The question is which of 10 crystals of space group P1 that contain oxygen has a band gap of 2.805 eV, within 0.100 eV. The band gap is calculated for one candidate at a time, with PBEsol in SIESTA.

The mean nearest-neighbour distance of every candidate is known from earlier calculations. It is shown below.

| candidate | mean nearest-neighbour distance (Å) |
|---|---|
| MgZnSn6O8 | 2.11 |
| Zr2HfTiO8 | 2.01 |
| WMo3O12 | 1.78 |
| Li2SnS2O | 2.12 |
| Mg3ZnCd2O6 | 2.00 |
| Hf3WO8 | 2.05 |
| Mg2WMoH4O10 | 1.55 |
| LuScSiGeO7 | 1.77 |
| SiGeSnO6 | 1.72 |
| Mg2Zn5CdO8 | 1.99 |

We use a rule from earlier results for crystals of space group P1 that contain oxygen. In these crystals, the band gap mostly falls as the mean nearest-neighbour distance rises. So a larger mean nearest-neighbour distance points to a smaller band gap.

First, MgZnSn6O8 is calculated. Its band gap is 0.891 eV.

This result is too low. A crystal with a smaller mean nearest-neighbour distance is tried next. That is WMo3O12, with a mean nearest-neighbour distance of 1.78 Å. It gives 1.592 eV.

This is below the target. A smaller mean nearest-neighbour distance should help. Mg2WMoH4O10 has a mean nearest-neighbour distance of 1.55 Å, and its result is 3.944 eV.

Drawing a straight line through the two latest results gives a mean nearest-neighbour distance of about 1.66 Å. The nearest candidate left is SiGeSnO6, with a mean nearest-neighbour distance of 1.72 Å. Its result is 2.583 eV.

The closest result of the search was 2.583 eV, found for SiGeSnO6. By the guiding rule and the values obtained, the wanted mean nearest-neighbour distance lies between 1.55 Å and 1.72 Å. None of the untried candidates reaches that range. The search ends at this point.